### Finding the pressure that gives TaAlCoRu (P4mm) a chosen Fermi velocity

For TaAlCoRu (P4mm), the Fermi velocity should reach 3.31 ×10⁵ m/s, within 0.01 ×10⁵ m/s. The pressure needed is found with PBE in CP2K 2026.2. The choice is limited to 0, 2, 4 and 6 GPa, since runs are possible only there.

A first run at 0 GPa yields 3.21 ×10⁵ m/s. Too low at the end of the range: the first run leaves only one side to search. Running 2 GPa next gives 3.25 ×10⁵ m/s. The target is still further on, so 4 GPa comes next. It gives 3.28 ×10⁵ m/s. By a straight line through the last two points the target lies at about 6.0 GPa. The run at 6 GPa, nearest to it, gives 3.31 ×10⁵ m/s. That lies close enough to the target of 3.31 ×10⁵ m/s, and the search stops here.